## Solution: choosing the biaxial strain in the (001) plane that gives SrRuO3 (Pnma) its wanted density

The task is to find the biaxial strain in the (001) plane at which SrRuO3 (Pnma) has a density of 6.463 g/cm³, within 0.010 g/cm³. The runs use PET-OMat-S in UPET 0.3.1. At settings other than -3, -2, -1 and 0 %, no runs are possible.

Run one is made at 0 % and gives 6.319 g/cm³. Known from physics: stretching a crystal usually lowers its density. With the current value too low, the search moves to −2 % and obtains 6.463 g/cm³. Here the result meets the target of 6.463 g/cm³ within the tolerance, and the search is finished.